To find the biaxial strain in the (0001) plane at which PbIBr (P3m1) has a volume per atom of 38.976 Å³ within 0.040 Å³, runs at several settings are calculated with rev-vdW-DF2 in VASP 6.6.1. Calculations are available only at -0.8, 0, +0.8 and +1.6 %.

The search begins at 0 %, which gives 38.718 Å³. So far the value is too low. It is known that stretching a crystal usually gives it more volume, and this points to +1.6 % as the next setting. The calculation there gives 39.236 Å³.

Drawing a straight line through the last two results puts the target near +0.80 %. The run is made at +0.8 %, the nearest available setting, and gives 38.979 Å³. The target is reached within the tolerance, and the search finishes here.